The question for PtSeS (single layer) is at which biaxial strain in its plane its mean nearest-neighbour distance reaches 2.4499 Å, within 0.0020 Å. We answer it with MS2 calculations in GPAW 26.7.0. The setup allows runs at -2, -1, 0, +1 and +2 % only, and nothing in between.

The first run, at 0 %, gives 2.4339 Å.

Our current value was too low. Physics helps here: stretching a crystal usually moves its atoms apart. That fixes the side of the next setting, +2 %, and the run there gave 2.4500 Å.

This result is inside the tolerance, so the search is complete.

Interpolated between the calculated points, the value 2.4499 Å is reached at roughly +1.99 %.